## Finding the thickness of a hydrogen-capped film with (001) faces that gives Ge (diamond) the wanted ionisation energy

For Ge (diamond), the ionisation energy is to be brought to 4.748 eV, within 0.030 eV, by varying the thickness of a hydrogen-capped film with (001) faces. Calculations with PBE in VASP supply the values. Only the settings 5.8, 10.1, 14.4 and 18.7 Å can be computed.

A first calculation at 14.4 Å yields 4.551 eV.

The value is below the target, but the direction of change is not yet known. At 10.1 Å, a second run gives 4.750 eV.

This meets the tolerance. The search is complete.